I look among 10 crystals that contain nickel for one with a mean nearest-neighbour distance of 2.44 Å within 0.01 Å, calculating each candidate in turn with optB88-vdW in SIESTA 5.4.2. The table gives the known mean atomic mass of each candidate.

\begin{tabular}{lr}
\hline
candidate & mean atomic mass (u) \\
\hline
Fe3Co3Ni2 (Pmmm) & 58 \\
AlNiIrRu (R3m) & 95 \\
NiPt3Si3Ge (Pm) & 100 \\
NiAgAu2 (F-43m) & 140 \\
CoNiCu2 (Cm) & 61 \\
CoNi (R-3m) & 59 \\
Ni2SnBi (P-3m1) & 111 \\
NiBi (NiAs type) & 134 \\
LuGa2Ni2C (I4/mmm) & 74 \\
Co2NiSi6 (I4/mmm) & 38 \\
\hline
\end{tabular}

For crystals that contain nickel, a higher mean atomic mass has mostly gone with a larger mean nearest-neighbour distance in earlier results, and this guided my choice.

For NiAgAu2, the first candidate, I get 2.76 Å. That is too high, so I take a crystal with a lower mean atomic mass next: LuGa2Ni2C, with 74 u. It gives 2.21 Å. From a straight line through the last two points, the target should lie at a mean atomic mass of about 102 u. Among the remaining crystals, NiPt3Si3Ge at 100 u is closest. It gives 2.44 Å. So this crystal is the one I was looking for, found after three runs.